Task: among 10 point defects in crystals that contain silicon, find one with a substitution energy of 1.10 eV ± 0.20 eV. Each candidate is calculated separately with PBEsol in VASP 6.6.1.

The change in volume per atom of each candidate is known from earlier calculations:

| candidate | crystal structure | defect | change in volume (%) |
|---|---|---|---|
| SiO2 | I-42d | N-doped, cell of 24 atoms | 1.3 |
| Zr3Si3N8 | R3 | S-doped, cell of 28 atoms | 7.1 |
| CoSi2 | I4/mmm | Ni-doped, −0.8% biaxial strain in the (001) plane, cell of 24 atoms | −0.1 |
| SiSn | zinc blende | Ge-doped, cell of 32 atoms | −1.5 |
| Si5Ge2Sn5 | Pmm2 | Ga-doped, cell of 24 atoms | 0.5 |
| LuNbSi2O8 | I-4m2 | Ga-doped, cell of 36 atoms | 1.9 |
| LaCoCuSi2 | I-4m2 | Ni-doped, cell of 25 atoms | 0.1 |
| Li2SiO3 | Cmc2_1 | In-doped, cell of 36 atoms | 3.9 |
| Ti5Si3 | P6_3/mcm | Nb-doped, cell of 32 atoms | 0.6 |
| SiGe3O8 | R-3 | Ga-doped, cell of 24 atoms | 1.0 |

Guide for the choice: in earlier results for point defects in crystals that contain silicon, the substitution energy was mostly higher where the change in volume per atom was larger. First run: Ga-doped LuNbSi2O8, giving 5.88 eV. Since that is too high, Ge-doped SiSn, with a smaller change in volume per atom of −1.5 %, is next. Result: −0.09 eV. From the last two results, a linear estimate puts the target near a change in volume per atom of −0.8 %. The next candidate is therefore Ni-doped CoSi2, with −0.1 %. It gives 1.19 eV. This crystal matches the target value 1.10 eV, so the search stops after three runs.